Which of 17 crystals of four elements comes to a minimum direct gap of 0.9 eV, give or take 0.1 eV? To find out, r2SCAN+rVV10 calculations in the unnamed code are run for one candidate at a time. For each candidate the volume per atom is already known from earlier calculations, and these values are collected in the following table.

```
candidate           volume per atom (Å³)
TaSn2BiO6 (Pmm2)                    16.0
Li2TiWO6 (P4/m)                     10.5
TiZn2PbO6 (R3)                      11.1
Ti2BrN2Cl (Pmm2)                    17.4
Li4ZrCO6 (C2)                       10.7
Zn2AlAgTe4 (I-42m)                  29.2
Ga2B2AsN3 (Pmm2)                    14.2
KLaTi2O6 (I-42m)                    11.8
Sr2ZrSnO6 (P4mm)                    13.7
Ba2TiPbO6 (Amm2)                    14.4
Al2B2AsN3 (Pmm2)                    13.9
AlInCu2O4 (P-3m1)                   11.6
Zn2GeSnO6 (R3)                      10.5
ZrSn2Pb3O9 (Pmm2)                   13.9
KZr2BiO6 (I-42m)                    13.6
Bi4Sb2Te8S (C2/m)                   33.3
ZnSnPbSe4 (I-4)                     30.6
```

Among crystals of four elements, a larger volume per atom has generally gone together with a smaller minimum direct gap in earlier results, which helps to decide which candidate to try.

First to be calculated is AlInCu2O4, which comes out at 1.8 eV. As the result is too high, the search moves to a larger volume per atom and takes Ti2BrN2Cl (17.4 Å³), which comes out at 0.9 eV. This result lies within the tolerance, and the crystal is the one sought.